# Which of the crystals that contain germanium reaches a given elastic constant C11

Which of 13 crystals that contain germanium has an elastic constant C11 of 298.5 GPa, within 8.0 GPa? This is answered by calculating the elastic constant C11 of one candidate at a time, with MACE-MPA-0 in MACE. The following table collects the formation energy of the candidates, as found in earlier calculations.

| candidate | structure | formation energy (eV/atom) |
|---|---|---|
| GaFe6Ge2 | P-62m | -0.0543 |
| MnNiAuGe | F-43m | 0.0351 |
| RuGe | P2_13 | -0.2903 |
| Hf4NiPt3Ge4 | R3m | -0.8993 |
| La2MgGeO6 | P4/mmm | -2.8879 |
| Ir2Si2Ge | I4/mmm | -0.3459 |
| MgGeSeC | R3m | 0.2653 |
| Si3GeC2 | I-4m2 | 0.0429 |
| Ir8Si7Ge | R3 | -0.5432 |
| In2CdGeBi4 | I-42m | 0.0965 |
| Zn2GePbO6 | R3 | -1.4080 |
| ScRe6Ge6 | P6/mmm | 0.0766 |
| Mg2Ge | antifluorite | -0.2711 |

Within crystals that contain germanium, previous results show an opposite trend between the two properties: as the formation energy increases, the elastic constant C11 mostly decreases. The next candidate is chosen with this in mind. First, MgGeSeC is calculated. Its elastic constant C11 is 110.3 GPa. Too low, so the next choice is Zn2GePbO6, whose formation energy is lower (-1.4080 eV/atom). The result is 279.4 GPa. To bring the result up, the search picks a crystal with a lower formation energy: La2MgGeO6 (-2.8879 eV/atom). It gives 298.1 GPa. It matches the target of 298.5 GPa, so the search ends here.